Search over pressure for a chosen lattice parameter a of ZnSn4S5 (I4/mmm)

At which pressure does the lattice parameter a of ZnSn4S5 (I4/mmm) come to 4.011 Å, within 0.005 Å? The search answers this with r2SCAN+rVV10 calculations in VASP 6.6.1. Calculations are available only at 0, 1.5, 3 and 4.5 GPa.

The search starts at 0 GPa. The result is 4.047 Å. A result that is too high calls for a change of setting. The change is chosen because pressure usually shortens the lattice parameters. 1.5 GPa is taken next. It yields 4.011 Å. This value is close enough to the target. The search is complete.